Search over biaxial strain in the (10-10) plane for a target volume per atom in AlB2 (P6/mmm)

To find the biaxial strain in the (10-10) plane at which the volume per atom of AlB2 (P6/mmm) comes to 8.87 Å³ within 0.02 Å³, we ran WC calculations in SIESTA. Only the settings 0, +0.75, +1.5 and +2.25 % were available for the runs.

At 0 %, the first calculation gave 8.63 Å³. Because stretching a crystal usually gives it more volume and the last result was too low, the next setting followed directly: +0.75 %. Its run gave 8.75 Å³.

Following a straight line through the last two points, the target should be reached near +1.50 %. We used +1.5 %, the nearest available setting, and obtained 8.87 Å³. That result met the target of 8.87 Å³, and no further runs were made.